Task: find the biaxial strain in the (001) plane at which the density of Al3GaB2As6 (Cm) reaches 4.368 g/cm³ within 0.005 g/cm³, using PBE calculations in GPAW. Only the settings -1.5, -1, -0.5 and 0 % are available for runs.

A first run at 0 % yields 4.280 g/cm³. The value is too low. Since stretching a crystal usually lowers its density, the next setting is -1 %, which gives 4.340 g/cm³. A straight line through the last two runs reaches the target near -1.47 %. The nearest available setting, -1.5 %, gives 4.371 g/cm³. The result is close enough to 4.368 g/cm³, so the search is complete after three runs.